This entry searches for the pressure at which the density of LaH2 (fluorite) is 5.727 g/cm³, allowing 0.030 g/cm³. PBEsol calculations in the unnamed code supply the values. For reference, the settings that can be run are 0, 2.5, 5 and 10 GPa. Values in between cannot be computed directly.

The run at 0 GPa comes out at 5.344 g/cm³. The value so far is too low. Since pressure raises the density, the next run moves to 2.5 GPa, which gives 5.534 g/cm³.

A straight line through the last two runs reaches the target at about 5.0 GPa. The nearest available setting is 5 GPa, which gives 5.711 g/cm³. This lies within the tolerance of the target, so the search ends here.